Determination of the biaxial strain in the (001) plane at which Li2O (antifluorite) attains a given minimum direct gap

Calculations with LDA in VASP are used to determine the biaxial strain in the (001) plane at which the minimum direct gap of Li2O (antifluorite) equals 6.102 eV, within 0.030 eV. It is assumed that runs are possible at -2, -1, 0, +1 and +2 % and at no other settings.

First, the calculation is carried out at +1 %. The result is 5.681 eV. This is too low, and from a single run the direction of the next step cannot be known. A second run is therefore made at +2 %, giving 5.521 eV. Drawing a straight line through the two most recent results places the target at about -1.6 %. The calculation is carried out at -2 %, the setting closest to this, giving 6.102 eV. Since this lies within the tolerance, no further run is needed.